# Which of the films that contain zirconium has the ionisation energy we want?

Here we have 11 films that contain zirconium, and we look for one with an ionisation energy of 7.39 eV, within 0.10 eV. The ionisation energy is calculated for one candidate at a time with HSE06 in VASP. The crystal structures themselves come from an earlier relaxation with PBEsol, a separate method.

Before we start, it helps to look at the band gap of each candidate. These values come from earlier calculations:

```
candidate	crystal structure	film	band gap (eV)
ZrPtSn2Te8(110)	–	11 Å, Zr at the surface	0.43
Zr5Ti5Se2O18(100)	–	10 Å, Se at the surface	3.47
ZrSO(001)	P2_13	11.4 Å	2.95
ZrSiC2(11-20)	R3m	9.9 Å	1.46
Zr3S2O4(001)	–	8 Å, S at the surface	2.45
ZrGeO4(100)	I-4m2	5.7 Å	4.31
ThZrAg2P2O2(100)	–	8 Å, Zr at the surface	0.67
ZrHfO4(100)	P2_1	10.1 Å	4.89
ZrSe2(100)	P2_1/c	19.2 Å	0.91
ZrTiO4(100)	–	10 Å, O at the surface	3.95
ZrNF(110)	half-Heusler	7.3 Å	4.44
```

Earlier results for films that contain zirconium show that those with a larger band gap mostly have a higher ionisation energy. We use this to guide our choice.

1. We begin with ZrHfO4(100), and the result is 8.08 eV.
2. That is too high, so next we try a crystal with a smaller band gap: ZrTiO4(100), whose band gap is 3.95 eV. It gives 7.38 eV.

This is the one we were after, with the target of 7.39 eV met, and the search ends after two runs.